### Finding a target formation energy in crystals of space group I-42m

This search covers 12 crystals of space group I-42m. The target is a formation energy of -0.47 eV/atom, within 0.10 eV/atom, and each candidate gets its own PBEsol run in VASP 6.6.1.

Here is the mean nearest-neighbour distance of each candidate, taken from earlier calculations.

```
candidate   mean nearest-neighbour distance (Å)
Cu3BiO4                                   2.033
Rb2KTaO8                                  1.857
SrCaHf2O6                                 2.152
SrZrAl2O6                                 1.978
LaYTi2O6                                  2.068
BeAg2PbS4                                 2.259
Y2ZrPbO6                                  2.200
Cu2HgSnS4                                 2.336
KYSi2O6                                   1.932
LiAlCd2Se4                                2.477
NaAg2SbTe4                                2.790
HfTa3Se8                                  2.592
```

In crystals of space group I-42m, a higher formation energy mostly goes with a larger mean nearest-neighbour distance, according to earlier results. This guides the search.

The first candidate is SrCaHf2O6. Its formation energy comes out as -3.48 eV/atom. This is too low, so we pick a crystal with a larger mean nearest-neighbour distance: NaAg2SbTe4, at 2.790 Å. It gives -0.12 eV/atom. This is too high, so we pick a crystal with a smaller mean nearest-neighbour distance: HfTa3Se8, at 2.592 Å. It gives -0.48 eV/atom. This crystal is the one we were looking for.